Out of 13 crystals of space group P6/mmm that contain iron we seek one whose elastic constant C13 is 71 GPa to within 3 GPa, computing the elastic constant C13 for one candidate at a time with PET-OMat-S in UPET 0.3.1.

For each candidate, the table lists the mean nearest-neighbour distance obtained in earlier calculations.

| candidate | mean nearest-neighbour distance (Å) |
|---|---|
| TiFe6Si6 | 2.399 |
| LaFe3Si2 | 2.490 |
| TaFe6Si6 | 2.395 |
| ScFe3B2 | 2.204 |
| LaFe5 | 2.573 |
| ThFe2H2 | 1.993 |
| FeNiSn2 | 2.652 |
| HfFe6Si6 | 2.408 |
| LaFe3Sn2 | 2.760 |
| ZrFe6Si6 | 2.412 |
| FeB2 | 1.908 |
| FeNiGe2 | 2.469 |
| Fe3Ge2Pb | 2.517 |

Among crystals of space group P6/mmm that contain iron, a larger mean nearest-neighbour distance has mostly gone together with a lower elastic constant C13 in earlier results. The search uses this as a guide.

The first candidate is LaFe3Si2, with an elastic constant C13 of 92 GPa.

The value is too high, so the search turns to a larger mean nearest-neighbour distance: FeNiSn2, at 2.652 Å, gives 52 GPa.

Assuming a linear relation through the last two results, the target corresponds to a mean nearest-neighbour distance of about 2.575 Å. The remaining candidate closest to this is LaFe5, with a mean nearest-neighbour distance of 2.573 Å, and it yields 70 GPa.

That is within the tolerance, so this is the crystal the search was meant to find.